## Tuning the density of Al5In2As7 (I-4m2) by biaxial strain in the (110) plane

This search seeks the biaxial strain in the (110) plane for which Al5In2As7 (I-4m2) has a density of 4.27 g/cm³, with a tolerance of 0.01 g/cm³. Each run is a PET-MAD-S 1.6 calculation performed in UPET 0.3.1. Within this study, a crystal can be evaluated at -3, -1.5, 0, +1.5 and +3 % only.

At 0 %, the initial calculation yields 4.32 g/cm³.

The result up to this point is too high. Given that stretching a crystal usually lowers its density, the setting +1.5 % is examined next. It gives 4.27 g/cm³. With this result inside the tolerance, the search is complete after two runs.